Among 10 aluminium-doped crystals, which has a substitution energy of -1.02 eV? We accept a deviation of 0.09 eV. The substitution energy comes from r2SCAN calculations in the unnamed plane-wave code, one candidate at a time.

Earlier calculations give the change in volume per atom of each candidate:

```
candidate,crystal structure,defect,change in volume (%)
Ga2SeS2,I4_1md,"Al-doped, cell of 30 atoms",-0.2
WSi2,P6_222,"Al-doped, cell of 27 atoms",0.6
MoSi2,I4/mmm,"Al-doped, cell of 27 atoms",0.6
Ga2S3,P6_1,"Al-doped, cell of 30 atoms",-0.1
Mo3Si5Ge,Fmm2,"Al-doped, cell of 27 atoms",0.6
MnCo2Ge,Heusler,"Al-doped, cell of 32 atoms",-0.2
SiC,P6_3mc,"Al-doped, cell of 32 atoms",1.0
SiSn,Cm,"Al-doped, cell of 32 atoms",0.3
MgZn2S3,R3m,"Al-doped, cell of 48 atoms",0.6
Si3Ge,P2/m,"Al-doped, cell of 32 atoms",0.8
```

Earlier results on aluminium-doped crystals show change in volume per atom and substitution energy rising together in most cases. So a larger change in volume per atom points to a higher substitution energy.

First comes Al-doped Mo3Si5Ge, with a result of 0.04 eV.

The value is too high. Next comes Al-doped SiSn, whose change in volume per atom is smaller, at 0.3 %. It gives -0.11 eV.

This lies above the target. We move to a smaller change in volume per atom and pick Al-doped Ga2SeS2 (-0.2 %). It gives -0.96 eV.

This crystal fits. No further candidate is needed.